Matching a wanted transverse speed of sound within a set of crystals of space group Imm2

To find a crystal with a transverse speed of sound of 2.82 km/s, within 0.10 km/s, among 12 crystals of space group Imm2, we calculate the transverse speed of sound of the candidates one by one, with PBEsol in the unnamed code.

The following table lists the volume per atom for each candidate, taken from earlier calculations.

| candidate | volume per atom (Å³) |
|---|---|
| LiIn2BiSeS | 28.0 |
| BeHg2S3 | 20.9 |
| MgZn4S3O2 | 16.1 |
| AlGa2Sb2As | 26.6 |
| Na5LiC6 | 16.6 |
| GaIn4As2P3 | 25.3 |
| Mg2Zn2CdTe5 | 31.3 |
| Ti2RuMoN2 | 11.4 |
| HfTaNbC3 | 11.3 |
| Al5SbAs2P2 | 23.0 |
| TaMoN2 | 10.3 |
| AlGa2AsP2 | 21.0 |

In earlier results for crystals of space group Imm2, the volume per atom and the transverse speed of sound mostly move in opposite directions: a larger volume per atom tends to come with a lower transverse speed of sound. This informs which candidate we take.

1. The search begins with BeHg2S3, whose transverse speed of sound turns out to be 1.93 km/s.
2. We are below the target, so we move to a smaller volume per atom and take Na5LiC6 (16.6 Å³). The result is 2.72 km/s.

The search is complete after two runs, since this crystal meets the requirement.